**Finding the biaxial strain in the (10-10) plane that gives Ti3Nb2Al3 (P6_3/mcm) its wanted strain normal to the plane**

For Ti3Nb2Al3 (P6_3/mcm), we search for the biaxial strain in the (10-10) plane that yields a strain normal to the plane of -0.85 % within 0.10 %, running PET-MAD-S 1.6 calculations in UPET. We restrict the runs to -1.5, -0.75, +0.75 and +1.5 %, and no intermediate settings are computed.

The first run, at +0.75 %, gives -0.53 %. The current result is too high, and a crystal that is stretched in a plane usually gets thinner across it. The next run therefore uses +1.5 % and yields -1.14 %. No available setting meets the target. The target of -0.85 % lies between the results for +0.75 % and +1.5 %, which are neighbours, and +1.5 % comes closest with -1.14 %. Linear interpolation between them places the target near +1.14 %.